The aim is to find the strain along [0001] under uniaxial stress at which YAlO3 (R-3c) has a volume per atom of 10.46 Å³, to within 0.01 Å³. Calculations use PBE in CP2K. The available settings are 0, +0.5, +1 and +1.5 %. No other settings can be run.

At 0 %, the first run gives 10.35 Å³.
So far the value is too low. We know that stretching a crystal usually gives it more volume. The search therefore moves to +0.5 % and obtains 10.39 Å³.
A straight line through the last two runs reaches the target at about +1.37 %. The nearest available setting is +1.5 %. It gives 10.46 Å³.
That is close enough to 10.46 Å³. No further runs are needed.

Table of all runs, in the order carried out:

```
strain (%),volume per atom (Å³)
0,10.35
0.5,10.39
1.5,10.46
```